The question addressed here is what share of Ga replaced by Al gives GaAs (zinc blende) a lattice parameter a of 5.7391 Å, allowing a deviation of 0.0010 Å. It is answered by calculations with PBE in Quantum ESPRESSO 7.5. Only the following settings can be computed: 0, 25, 50, 75 and 100 %.

The first run, at 75 %, gives 5.7337 Å. This is below the target. Since a single run does not show which direction to take, a second run is made at 25 %, giving 5.7435 Å.

The last two runs, joined by a straight line, point to approximately 47 %. At 50 %, the closest available setting, the value is 5.7389 Å. This result is close enough to the target, within the stated tolerance, and the search ends at this point.